Among 11 films that contain tin, one with an ionisation energy of 6.63 eV within 0.08 eV is sought. LDA calculations in VASP 6.6.1 treat one candidate at a time.

The table lists the band gap of every candidate, taken from earlier calculations.

\begin{tabular}{lrrr}
\hline
candidate & crystal structure & film & band gap (eV) \\
\hline
ZrSnS4(110) & Imma & 10.2 Å & 1.10 \\
MgSnO3(0001) & R-3 & 13.9 Å & 3.06 \\
ZnSnO3(001) & C2/m & 11.6 Å & 1.71 \\
Ge2SnTe2Se(11-20) & P3m1 & 4.1 Å & 0.59 \\
Si3Ge3Sn2C2(11-20) & R3m & 3.7 Å & 0.21 \\
Ge3Sn(11-20) & R3m & 8.3 Å, H-capped & 0.68 \\
MgSnN2(11-20) & R3m & 10.1 Å & 0.17 \\
BeSnAs2(11-20) & R3m & 7.9 Å & 0.26 \\
GeSn2C(11-20) & R3m & 3.9 Å & 0.48 \\
Si2Ge3Sn(010) & Imm2 & 12.0 Å, H-capped & 0.51 \\
Hf3Sn2O10(100) & – & 9 Å, Sn at the surface & 0.49 \\
\hline
\end{tabular}

Among films that contain tin, a larger band gap has mostly gone with a higher ionisation energy in earlier results. The choice of the next candidate relies on this, within films that contain tin only.

BeSnAs2(11-20) comes first and gives 5.07 eV. The result falls short of the target. Next is ZnSnO3(001), whose band gap is larger at 1.71 eV, and it gives 8.06 eV. A linear estimate through the last two points gives a band gap of about 1.02 eV, so ZrSnS4(110), at 1.10 eV, is next. It yields 6.35 eV. The search did not find the wanted crystal. Its band gap should fall between 1.10 eV and 1.71 eV, going by the rule followed and the results from three runs. No candidate left untried lies in that interval. The closest result was for ZrSnS4(110), with 6.35 eV.